Which of 13 crystals of three elements has a minimum direct gap of 1.150 eV, within 0.100 eV? The minimum direct gap is calculated with r2SCAN+rVV10 in the unnamed code for one candidate at a time. Before these calculations, the structures were relaxed with r2SCAN.

The search can draw on the mean atomic mass of each candidate, already known and given in the table below.

| candidate | structure | mean atomic mass (u) |
|---|---|---|
| AlHO2 | Pmn2_1 | 15 |
| SrTiO3 | P2_1/m | 37 |
| MgZnO2 | Cm | 30 |
| PbTiO3 | P2_1/m | 61 |
| TiSnO3 | P2_1/m | 43 |
| Si3Sn9O16 | C222 | 50 |
| TlPbI3 | Cmcm | 158 |
| AlAgO2 | R-3m | 42 |
| GePb4Te5 | R-3m | 154 |
| MgZnSe2 | R-3m | 62 |
| In6As5P | Cm | 91 |
| CoHO2 | Pnnm | 23 |
| AlGa4P5 | R3m | 46 |

For crystals of three elements, previous results indicate that the minimum direct gap is mostly smaller where the mean atomic mass is higher. The search uses this to select candidates.

1. The first candidate is GePb4Te5, whose minimum direct gap comes out as 0.866 eV.
2. Too low a result calls for a lower mean atomic mass. The choice falls on In6As5P, whose mean atomic mass is 91 u, and it gives 0.194 eV.
3. Contrary to the rule of thumb, the result for In6As5P moved away from the target. The mean atomic mass does not settle the matter, so further candidates follow. Since the value is too low, MgZnSe2 is chosen next for its lower mean atomic mass of 62 u. It yields 1.187 eV.

This crystal is therefore the one sought, and the search ends.